I search for the biaxial strain in the (0001) plane that brings the volume per atom of AlGa7N8 (P3m1) to 11.060 Å³ ± 0.030 Å³, calculating with PBEsol in VASP. The settings I can compute are limited to -2, -1, 0, +1 and +2 %.

I start at +1 % and obtain 11.420 Å³.

Result so far: too high. It is known that stretching a crystal usually gives it more volume, which points to −1 %. That run gives 11.079 Å³.

This meets the target within the tolerance, which ends the search after two runs.